Which biaxial strain in the (100) plane gives Ca2GeO4 (I4/mmm) a band gap of 3.35 eV, to within 0.02 eV? Calculations with PBEsol in Quantum ESPRESSO 7.5 are used to find out. Consider only -0.75, 0, +0.75 and +1.5 %, since runs at any other setting are not possible here.

A first calculation at 0 % gives 3.25 eV.

Since the value is too low and one run does not fix the direction, a second point is taken at -0.75 %. It gives 3.36 eV.

This meets the target of 3.35 eV within the tolerance. The search ends after two runs.